**Screening crystals of four elements for a target volume per atom**

This search aimed to find, among 12 crystals of four elements, one whose volume per atom came within 0.6 Å³ of 32.4 Å³. Each candidate was calculated in turn with PBEsol using the unnamed code.

The table below gives the mean atomic mass of every candidate, which was known beforehand.

```
candidate,mean atomic mass (u)
Cd2MoSiO6 (Fm-3m),44
NiPt2IrSi4 (Pm),94
TiNbCN (P3m1),42
LiAl2AgS4 (I-4),37
LaScAl2O6 (P4/nbm),33
Li2HgPbTe4 (I-42m),117
La2TiBiO6 (P4/mmm),63
TiWMoC2 (R3m),70
Sr2ZrTiO6 (P4/mmm),41
YSc2InAs4 (I4/mmm),74
SiGe2SnN4 (I-4),44
Al6Sb3As2P (Pm),59
```

The choice was guided by earlier results for crystals of four elements, in which a higher mean atomic mass mostly went with a larger volume per atom.

The first candidate was NiPt2IrSi4, whose volume per atom came out as 13.9 Å³. As the result lay below the target, Li2HgPbTe4 was taken next for its higher mean atomic mass of 117 u, and it gave 32.6 Å³. With this result the crystal being looked for had been found, after two runs.